# Choice of the thickness of a film with (001) faces for a prescribed minimum direct gap of SiO2 (P4_12_12)

Objective: the thickness of a film with (001) faces at which SiO2 (P4_12_12) has a minimum direct gap of 5.338 eV, to within 0.020 eV. Method: HSE06@PBE as implemented in GPAW. All structures had been relaxed with LDA prior to these calculations. Calculations are available only at the following settings: 5.2, 6.9, 8.6 and 10.3 Å.

The first setting, 8.6 Å, yields 5.696 eV.

This is above the target. A second run at 5.2 Å establishes the direction and gives 5.350 eV. With this result inside the tolerance, the search concludes after two runs.